Number of layers as a control parameter for the band gap of MoS2 (R3m)

This section determines which number of layers brings the band gap of MoS2 (R3m) to 0.85 eV within 0.03 eV, using rVV10 in the unnamed plane-wave code. Calculations are available only at 1, 2, 3 and 4 layers.

At 1 layer, the starting point, the value is 1.60 eV. A value that is too high at the extreme setting of the range leaves only one direction open. The search continued with 2 layers and obtained 1.08 eV.

The last step went in the right direction but not far enough, so the next run is made further on, at 3 layers. It gives 0.92 eV. Since the last step did not go far enough, the setting is advanced to 4 layers, which yields 0.84 eV. With this result inside the tolerance, the search is complete.